Here is the search for a density of states near the Fermi level of 0.847 states/eV per atom, within 0.020 states/eV per atom, among 11 crystals that contain tantalum. Each candidate was calculated in turn with RPBE in GPAW. Here are the known values of the mean atomic mass for all the candidates.

| candidate | mean atomic mass (u) |
|---|---|
| TaRu (CsCl type) | 141 |
| TaWSi4 (P4/mmm) | 80 |
| TaNbC2 (P4/mmm) | 74 |
| TaGe (zinc blende) | 127 |
| TiTaNbC3 (I4mm) | 60 |
| TaGe (P6_3/mmc) | 127 |
| TaWGe4 (P4/mmm) | 109 |
| TaSiC2 (P3m1) | 58 |
| HfTa3C4 (Pm-3m) | 96 |
| ZrTa2C3 (I4/mmm) | 82 |
| TiTa2C3 (I4/mmm) | 74 |

Earlier results for crystals that contain tantalum show that those with a higher mean atomic mass mostly have a higher density of states near the Fermi level as well, so I used that to guide the choice.

1. The first candidate was TaSiC2, and its density of states near the Fermi level came out as 0.283 states/eV per atom.
2. Too low, so I picked HfTa3C4, whose mean atomic mass of 96 u is higher. Its result was 0.291 states/eV per atom.
3. Since the result was too low, I moved to a crystal with a higher mean atomic mass, TaRu (141 u), and got 1.582 states/eV per atom.
4. Going by a straight line through the last two results, a mean atomic mass of about 115 u should hit the target. That made TaWGe4, with 109 u, the next choice, and it gave 0.309 states/eV per atom.
5. That is too low, so the next candidate needed a higher mean atomic mass: TaGe (zinc blende), with 127 u. It gave 0.848 states/eV per atom.

That matches the target of 0.847 states/eV per atom, so the search among the crystals ended here after five runs.